## Matching a bulk modulus specification within crystals of space group P6/mmm

Question: which of 10 crystals of space group P6/mmm has a bulk modulus of 129.92 GPa, within 6.00 GPa? The bulk modulus is calculated for one candidate at a time with PET-OMat-S in UPET. Below are the candidates with their formation energy, obtained in earlier calculations.

```json
[
  {"candidate": "YRu3Pb2", "formation energy (eV/atom)": 0.3012},
  {"candidate": "LaOs3Pb2", "formation energy (eV/atom)": 0.5955},
  {"candidate": "TaB2", "formation energy (eV/atom)": -0.6435},
  {"candidate": "LaOs3Sn2", "formation energy (eV/atom)": 0.1444},
  {"candidate": "CoSn", "formation energy (eV/atom)": -0.0924},
  {"candidate": "LuW6Sn6", "formation energy (eV/atom)": 0.2109},
  {"candidate": "CaMnCo10", "formation energy (eV/atom)": 0.1832},
  {"candidate": "TiB2", "formation energy (eV/atom)": -1.0408},
  {"candidate": "NbB2", "formation energy (eV/atom)": -0.6895},
  {"candidate": "RbLi4La", "formation energy (eV/atom)": 0.2165}
]
```

Earlier results for crystals of space group P6/mmm show that those with a higher formation energy mostly have a lower bulk modulus. This guides the choice of candidates.

1. First up is LaOs3Sn2, at 158.42 GPa.
2. The value is above target. A higher formation energy should help, so YRu3Pb2 (formation energy 0.3012 eV/atom) was run next and gives 123.36 GPa.
3. A straight line through the last two results puts the target at a formation energy of about 0.2719 eV/atom. Of the remaining candidates, RbLi4La comes nearest (0.2165 eV/atom), and it gives 8.86 GPa.
4. Contrary to the trend, RbLi4La moves the result away from the target. The search proceeds with formation energy as a rough guide only. With the result too low, the search moves to CaMnCo10, whose formation energy is 0.1832 eV/atom, a lower value. It yields 132.46 GPa.

This is the crystal the search was looking for, so it ends here.